# Search over biaxial strain in the (0001) plane for a target longitudinal speed of sound of SrGaSiH (P3m1)

Which biaxial strain in the (0001) plane gives SrGaSiH (P3m1) a longitudinal speed of sound of 5.36 km/s, within 0.02 km/s? Runs with PBEsol in Quantum ESPRESSO settle it. Only -2, -1, 0, +1 and +2 % are available as settings for the runs.

We start at 0 % and obtain 5.20 km/s.

The value falls short of the target. To find the direction, a second run is made at -2 %. It gives 5.36 km/s.

That meets the target 5.36 km/s within the tolerance. Search complete after two runs.